We searched for the share of Sc replaced by Y that brings the mean nearest-neighbour distance of Sc2O3 (Pnma) to 2.235 Å within 0.009 Å, calculating each setting with r2SCAN in the unnamed plane-wave code. The available runs are restricted to 0, 25, 50, 87.5 and 100 %, and intermediate settings were not computed.

The search began at 0 %, where the value is 2.093 Å. With the first run at an extreme setting giving too low a value, there was only one way to go, and 50 % was run next, giving 2.174 Å.

By a linear estimate from the last two results the target lies near 88 %, so the next run was at 87.5 %, the closest available, giving 2.232 Å. The result falls within the tolerance, so no further runs are needed. In total the search took three runs.